One at a time, 12 crystals that contain silicon are calculated with PBE in the unnamed plane-wave code until one gives a volume per atom of 6.57 Å³ within 0.90 Å³.

Each candidate's mean atomic mass, available beforehand, is tabulated below.

| candidate | structure | mean atomic mass (u) |
|---|---|---|
| MnSi6 | Pm-3m | 32 |
| WSi3C2 | P6/mmm | 49 |
| Si3As | Im-3m | 40 |
| SiC2 | Fmmm | 17 |
| ScSi10 | P-31m | 30 |
| Si4N | Immm | 25 |
| SiBi2Te5 | Pbam | 136 |
| SiC7 | P3_1 | 14 |
| WSi2 | P6/mmm | 80 |
| Si2BiTe2 | I4/mmm | 104 |
| RuSi4Ge2 | Cmcm | 51 |
| Si2C3 | P-6m2 | 18 |

Within crystals that contain silicon, previous results link a higher mean atomic mass mostly to a larger volume per atom. The next candidate is chosen with this in mind.

Starting with RuSi4Ge2 yields 16.39 Å³. A lower mean atomic mass is needed, and SiC7 (14 u) is calculated next, returning 6.88 Å³. With this, the crystal sought is found after two runs.